Candidates: 14 point defects in crystals that contain phosphorus. Target maximum gap near the Fermi level: 0.51 eV, within 0.05 eV. Method: PBE in Quantum ESPRESSO, one candidate at a time. The table lists the change in volume per atom for each candidate. The values come from earlier calculations.

```
candidate   crystal structure                                         defect  change in volume (%)
AlP                  wurtzite                     Te-doped, cell of 36 atoms                  1.82
Al2GaBP4                   Pm                     Te-doped, cell of 32 atoms                  2.23
Al5As4P                   R3m                     Ge-doped, cell of 40 atoms                  0.90
Ga3InP4                 P-43m                                         25% Si                  1.96
GaInAsP                   R3m                                         25% Zn                 -3.42
Al2Ga2AsP3               Amm2                                         25% Cd                  2.67
GaP                  wurtzite                                         25% Cd                  4.58
BaCd2P2                 P-3m1                      S-doped, cell of 30 atoms                  0.90
Al4P3N                  P-43m                     Se-doped, cell of 32 atoms                  0.89
GaIn2P3                  P3m1                     Ge-doped, cell of 24 atoms                 -0.68
Na3BP2                 P2_1/c                     Ge-doped, cell of 24 atoms                  1.56
Al4GaP5                   R3m                     In-doped, cell of 30 atoms                  1.54
Ga2AsP                  P-4m2  25% Si, +1% biaxial strain in the (001) plane                  0.63
GaB2P3                  I-4m2                      S-doped, cell of 30 atoms                 -0.05
```

Among point defects in crystals that contain phosphorus, a larger change in volume per atom mostly goes with a larger maximum gap near the Fermi level. Earlier results show this. The choice of candidate follows it. The search starts with Te-doped Al2GaBP4. The result is 0.88 eV. The result exceeds the target. So the search moves to a smaller change in volume per atom, picking Se-doped Al4P3N (0.89 %). The result is 0.50 eV. The result matches 0.51 eV. This crystal is the answer.